**Minimum direct gap of crystals of space group Pm: locating a target value**

Among 13 crystals of space group Pm, we look for one with a minimum direct gap of 1.781 eV, to within 0.090 eV. Candidates are calculated one after another with HSE06@PBE in GPAW. Before these calculations, the structures were relaxed with PBE. Known in advance for every candidate: the mean atomic mass.

| candidate | mean atomic mass (u) |
|---|---|
| Hf3Si3N8 | 52.3 |
| KNaTe2H2 | 53.2 |
| Al2In2CdHgO8 | 51.8 |
| MgCdPb2O4 | 76.9 |
| Pb4TeSe2S | 143.3 |
| Si3Ge2SnN8 | 32.9 |
| Mg3Zn5S8 | 41.0 |
| AlGa6InP8 | 50.5 |
| Li6WSiO8 | 23.8 |
| Al3Ga3In2N8 | 39.5 |
| GaAl3As4 | 56.3 |
| TaSbS5 | 66.1 |
| MgCdGe2O4 | 43.2 |

Among crystals of space group Pm, a higher mean atomic mass has mostly gone with a smaller minimum direct gap in earlier results. The search uses this as a guide.

1. For Al3Ga3In2N8, the first candidate, the calculated minimum direct gap is 2.105 eV.
2. Too high. Next is a crystal with a higher mean atomic mass, namely AlGa6InP8 (50.5 u), which gives 2.114 eV.
3. The rule of thumb fails for AlGa6InP8, whose result moved away from the target. So the mean atomic mass is not sufficient as a guide, and the search proceeds. Since the value exceeds the target, we move to a higher mean atomic mass and take GaAl3As4, whose mean atomic mass is 56.3 u. The result is 1.753 eV.

The result is within the tolerance, so this is the crystal that was looked for.